At which pressure does the change in volume per atom of KLaHfTiO6 (F-43m) reach -0.96 %, within 0.10 %? Calculations with r2SCAN in VASP answer this. Only the settings 2, 4, 6 and 8 GPa are available for runs.

First, a run at 4 GPa. It gives -1.99 %.

The result falls short of the target. We need a second point to find the direction. At 2 GPa we get -1.02 %.

This meets the target of -0.96 % within the tolerance. The search ends after two runs.